Below, the share of Bi replaced by Sb is varied for Nb3Bi (Pm-3n) until its density lies within 0.08 g/cm³ of 9.73 g/cm³. The calculations were done in VASP 6.6.1 with PBEsol. Calculations are available only at the following settings: 0, 25, 50, 75 and 100 %.

The first run, at 0 %, gives 10.84 g/cm³. The first run was made at an extreme setting, and the result was above the target. Only one side of the range is left to try. With 25 % the value is 10.46 g/cm³.

A straight line through the last two runs reaches the target at about 73 %. The nearest setting available is 75 %, which gives 9.68 g/cm³. This is within the tolerance, so the search stops here.